## Search among films that contain magnesium by band gap

Calculations with LDA in VASP 6.6.1 are made, candidate by candidate, to find which of 13 films that contain magnesium reaches a band gap of 1.4 eV within 0.1 eV. Values of mean nearest-neighbour distance from earlier calculations are available for all candidates. They are given below.

```
candidate            crystal structure                     film  mean nearest-neighbour distance (Å)
MgZnO2(110)                     P4/mmm                    8.4 Å                                2.086
Li3Mg2Zn5(001)                       –   7 Å, Mg at the surface                                2.573
Mg3ZnO4(11-20)                    P3m1                    8.0 Å                                1.909
MgTi2O5(001)                      Cmcm                    4.9 Å                                1.801
Mg5Al6In4(11-20)                     –   7 Å, In at the surface                                2.878
LuMg3(111)                  Cu3Au type                   13.0 Å                                3.153
MgCd2Sn3O9(0001)                     –  15 Å, Mg at the surface                                2.038
MgAg(11-20)                       R-3m                    4.5 Å                                2.779
MgGaInO4(11-20)                    R3m                    5.0 Å                                1.927
MgB2(11-20)                     P6/mmm                    6.1 Å                                1.880
MgHgS2(11-20)                      R3m                    6.1 Å                                2.398
MgCdTe2(11-20)                    P3m1                    4.5 Å                                2.709
SrCa2Mg3Sc3Cd3(110)                  –   8 Å, Ca at the surface                                2.986
```

For films that contain magnesium, earlier results indicate that the band gap is mostly smaller where the mean nearest-neighbour distance is larger. Candidates are chosen accordingly.

1. The first candidate is MgAg(11-20), with a calculated band gap of 0.0 eV.
2. With the result too low, MgZnO2(110) is calculated next, as its mean nearest-neighbour distance of 2.086 Å is smaller. The value obtained is 1.4 eV.

This is the crystal that was looked for. The search is concluded after two runs.